## Matching a chosen transverse speed of sound within a set of crystals of two elements

Goal of this workflow: among 14 crystals of two elements, find one whose transverse speed of sound is within 0.07 km/s of 2.92 km/s. The candidates are calculated one at a time in the unnamed plane-wave code at the PBEsol level.

For reference, the candidates and their volumes per atom from earlier calculations are:

```
candidate    structure  volume per atom (Å³)
AgRu3       Cu3Au type                14.119
AlAs       zinc blende                22.842
LaLu           WC type                31.064
ThPt              Cmcm                23.891
ScTi5            P-62m                17.628
CoCu              Amm2                10.862
LaPt2      cubic Laves                19.383
AlW3             Pm-3n                15.194
RuSi         CsCl type                12.316
Nb5Mo3          P4/mmm                16.585
SbP3                Pm                20.038
LiAg2        CdI2 type                15.966
NiAs2             Pa-3                15.486
PtSe2             Pa-3                19.275
```

Among crystals of two elements, a larger volume per atom has mostly gone with a lower transverse speed of sound in earlier results, and the search uses this to choose candidates. First up is AlW3. The calculation gives a transverse speed of sound of 3.10 km/s. The result is above the target. Next is Nb5Mo3, whose volume per atom is larger at 16.585 Å³, and it comes out at 2.83 km/s. Going by a straight line through the last two points, the target should sit at a volume per atom of about 16.121 Å³. The best match still available is LiAg2, with 15.966 Å³. Its result is 1.85 km/s. For LiAg2, the value went the wrong way despite the rule of thumb. The volume per atom does not tell the whole story. Since we fell short, the next choice is NiAs2, with a smaller volume per atom of 15.486 Å³. Its result is 2.96 km/s. This crystal meets the target within the tolerance. The search took four runs in total.